One at a time, 12 crystals that contain hafnium are calculated with AM05 in VASP until one has a density of 10.114 g/cm³, within 0.300 g/cm³.

The mean atomic mass of each candidate is already known:

| candidate | structure | mean atomic mass (u) |
|---|---|---|
| Hf2Ti7 | Amm2 | 76.9 |
| HfC | zinc blende | 95.3 |
| HfNiSi | half-Heusler | 88.4 |
| HfC | rock salt | 95.3 |
| ZrHfAl6 | Cmcm | 54.0 |
| HfRu2N3 | P-3m1 | 70.4 |
| HfTi2WSi4 | Pm | 71.3 |
| HfW2N3 | P-3m1 | 98.0 |
| HfMoC2 | P-4m2 | 74.6 |
| HfWN2 | Cm | 97.6 |
| Hf2NiPtSi4 | Pm | 90.4 |
| HfO2 | Pca2_1 | 70.2 |

The choice is guided by earlier results for crystals that contain hafnium: where the mean atomic mass is higher, the density is mostly higher as well.

1. For HfC (rock salt), the first candidate, the density is 13.011 g/cm³.
2. This is above the target. A candidate with a lower mean atomic mass should help, and Hf2Ti7 has one, at 76.9 u. Its result is 7.250 g/cm³.
3. By a straight line through the last two points, the target lies at a mean atomic mass near 86.0 u. The closest candidate left, HfNiSi at 88.4 u, yields 9.446 g/cm³.
4. A linear estimate from the last two results points to a mean atomic mass of about 91.9 u. The nearest remaining candidate is Hf2NiPtSi4, at 90.4 u, which gives 10.376 g/cm³.

That meets the target of 10.114 g/cm³, and the search stops after four runs.